For CdTe (zinc blende) we search for the share of Cd replaced by Hg that gives a lattice parameter a of 6.5739 Å within 0.0008 Å. Each run is an r2SCAN calculation in the unnamed plane-wave code. The setup allows runs at 0, 25, 50, 75 and 100 % and at nothing in between.

We start at 0 % and get 6.5575 Å. The first run sat at one end of the available range and came out too low, so only settings on one side remain. The next run uses 50 % and gives 6.5648 Å. Going further in the same direction, we run at 75 % and obtain 6.5708 Å. Right direction, too small a step. So we continue to 100 % and get 6.5740 Å. That meets the target of 6.5739 Å within the tolerance, so no further runs are needed.